A search among crystals of space group R3m for a given elastic constant C33

Goal: find, among 12 crystals of space group R3m, a crystal whose elastic constant C33 is within 10.0 GPa of 229.3 GPa. The elastic constant C33 of each candidate is calculated separately with MACE-MPA-0 in MACE. Earlier calculations already provide the mean nearest-neighbour distance for each candidate. These values are:

```
candidate     mean nearest-neighbour distance (Å)
MgAlGa3CdSe8                               2.5902
Si3GeC                                     2.1199
Mg3Cd4O7                                   2.0941
HfSi7C8                                    1.9131
Al2Ga2Sb3As                                2.6065
TiNb2Co7Mo3                                2.4870
TiCoSi2Ge2                                 2.4013
Mg3PbS4                                    2.5234
SrTiO2                                     2.0553
Ni2Cu3AgSn2                                2.6021
Cu5Se2S3                                   2.2860
HfAlCN                                     2.1793
```

Earlier results show a trend for crystals of space group R3m. Those whose mean nearest-neighbour distance is larger mostly have a lower elastic constant C33, and this guides the selection.

For MgAlGa3CdSe8, the first candidate, the elastic constant C33 comes out at 105.9 GPa.

Below target, so the search moves to TiCoSi2Ge2, with a smaller mean nearest-neighbour distance (2.4013 Å), and obtains 228.1 GPa.

The search therefore ends: this is the crystal sought.